### Locating a chosen effective electron mass among crystals that contain nitrogen

The search concerns 8 crystals that contain nitrogen, and the goal is an effective electron mass of 0.64 mₑ, within 0.01 mₑ. With r2SCAN in Quantum ESPRESSO 7.5, the candidates are calculated one at a time. For the structures themselves, a prior relaxation with rev-vdW-DF2 was used.

As a starting point, the minimum direct gap of each candidate is taken from earlier calculations and shown in the table.

```
candidate  structure  minimum direct gap (eV)
AlN            P-6m2                     2.16
BN             P-6m2                     5.13
AlBN2           P3m1                     3.37
AlB2N3          Fmm2                     4.20
AlN         P6_3/mmc                     2.98
ScB2N3          Fmm2                     2.61
BN          P6_3/mmc                     4.19
AlBN2           Pmma                     3.03
```

Earlier results for crystals that contain nitrogen show that those with a larger minimum direct gap mostly have a larger effective electron mass. This trend guides the choice of candidates.

We begin with BN (P-6m2), which gives 0.79 mₑ.

This is too high, so a crystal with a smaller minimum direct gap comes next: AlB2N3, with 4.20 eV. It gives 0.64 mₑ.

With this result inside the tolerance, the search among the crystals stops here.